Among 9 crystals that contain gallium, I searched for the one whose net spin moment per atom is 0.356 μB, with a tolerance of 0.060 μB. I calculated the net spin moment per atom for each candidate in turn using PBE+U in VASP. The table below lists the volume per atom of each candidate, taken from earlier calculations.

| candidate | volume per atom (Å³) |
|---|---|
| Gd6Al8Ga8Pd7 (Fm-3m) | 18.49 |
| Gd2Ga9Rh3 (Cmcm) | 17.12 |
| AlGaFeO4 (Imma) | 10.40 |
| VCr2GaO6 (C2) | 10.35 |
| Ba3GaCoO6 (R-3c) | 14.75 |
| EuZn2GaGe (P4/nmm) | 20.28 |
| Eu10AlGa3Ru6 (R3) | 25.40 |
| Ba3MnGaO6 (R-3c) | 15.54 |
| Y2Ga2Ni2O9 (Pbam) | 12.81 |

Earlier results for crystals that contain gallium show that those with a larger volume per atom mostly have a larger net spin moment per atom. I used this to guide my choice.

The search started with Gd6Al8Ga8Pd7, whose net spin moment per atom turned out to be 1.574 μB. Since the result was above the target, I moved to a smaller volume per atom and tried Ba3GaCoO6 (14.75 Å³), which gave 0.000 μB. Using the last two results for a linear estimate, I expected the target at a volume per atom of about 15.60 Å³. Among the remaining crystals, Ba3MnGaO6 with 15.54 Å³ was the nearest, and its result was 0.364 μB. I took this crystal as the answer, having made three runs.